**Matching a target strain normal to the plane in Ti5W3C4 (R3m) by varying the biaxial strain in the (0001) plane**

For Ti5W3C4 (R3m), a strain normal to the plane of 0.671 % is wanted, within 0.070 %. The biaxial strain in the (0001) plane that gives it is found from PET-MAD-S 1.6 calculations in UPET. The runs are limited to -1, -0.5, +0.5 and +1 %.

The starting point is −0.5 %. There, 0.355 % is found. −1 % is chosen next. The reason is that the current value is too low and a crystal that is stretched in a plane usually gets thinner across it. The run at −1 % gives 0.713 %. This is within the tolerance, and the search ends. For exactly 0.671 %, about −0.941 % would be needed. This is found by interpolation between the runs.